At which strain along [0001] under uniaxial stress does the basal-plane phonon-limited resistivity at 300 K of CoSn (P6/mmm) come to 73.69 μΩ cm, within 1.00 μΩ cm? This is answered by PBEsol calculations carried out in the unnamed code. Calculations can be carried out only at -3, -1.5, 0, +1.5 and +3 %.

Starting at 0 %, the result is 57.19 μΩ cm.
Since the result is too low and one run does not show the direction, +3 % is tried next. The result is 73.58 μΩ cm.
Since the target is reached within the tolerance, the search is complete.